The task is to find the strain along [001] under uniaxial stress at which GaAlN2 (P-4m2) has a uniaxial stress of −4.2 GPa, within 0.5 GPa. The runs use revTPSS in VASP. Runs can be made only at -3, -1.5, +1.5 and +3 %. Settings in between cannot be run.

The search begins at +3 %, with a result of 5.3 GPa. Because more stretching needs more tensile stress and the current value is too high, the next setting to try is −1.5 %. This yields −2.3 GPa. A straight line through the last two runs reaches the target at about −2.6 %. The nearest available setting is −3 %. It gives −4.3 GPa. The result is close enough to the target −4.2 GPa. No further run is needed.